## Search over strain along [010] under uniaxial stress for a target transverse strain of MgZn3S4 (Pm)

The question addressed is at which strain along [010] under uniaxial stress the transverse strain of MgZn3S4 (Pm) reaches -0.388 %, within 0.070 %. This is answered by PBEsol calculations in VASP 6.6.1. For this question, results can be obtained at -2.4, -1.2, +1.2 and +2.4 % only.

A first run was made at -2.4 %, giving 0.714 %.

Because a crystal that is stretched in one direction usually shrinks across it, a value that is too high indicates on which side the next setting should lie. The run is therefore made with +1.2 %. It gives -0.369 %. The tolerance is met, so the search is ended here.